**Search among crystals of space group I-43m that contain sulfur for a target density**

Calculations with PBE in VASP 6.6.1 are made for one candidate after another, to find which of 8 crystals of space group I-43m that contain sulfur has a density of 3.75 g/cm³ within 0.05 g/cm³. The table below gives the known mean atomic mass of every candidate.

| candidate | mean atomic mass (u) |
|---|---|
| Mg4S | 26 |
| C4S | 16 |
| Sn4S | 101 |
| Al3S4I | 42 |
| CdS | 72 |
| Be3AgS4 | 33 |
| ZnS | 49 |
| SiS4 | 31 |

The choice is guided by earlier results for crystals of space group I-43m that contain sulfur: in these, a higher mean atomic mass mostly accompanies a higher density.

The search begins with C4S. Its density is calculated as 2.97 g/cm³. This is too low, so a crystal with a higher mean atomic mass is taken next: Be3AgS4, whose mean atomic mass is 33 u. It gives 3.72 g/cm³. This lies within the tolerance of the target, and the crystal is the one looked for. The search ends after two runs.